### On the biaxial strain in the (001) plane required for a given in-plane stress of ZnPdRuPb (P4mm)

I searched for the biaxial strain in the (001) plane that gives ZnPdRuPb (P4mm) an in-plane stress of 1.62 GPa, accepting a deviation of 0.30 GPa. All runs used PBEsol with the unnamed plane-wave code. No settings other than -1.6, -0.8, +0.8 and +1.6 % can be used for the runs.

At -1.6 %, the calculation gives -2.99 GPa.

At this point the result is too low. It is known that more stretching needs more tensile stress, so the search moves to +0.8 %. This gives 1.68 GPa. That is close enough to the target of 1.62 GPa, and the search concludes after two runs.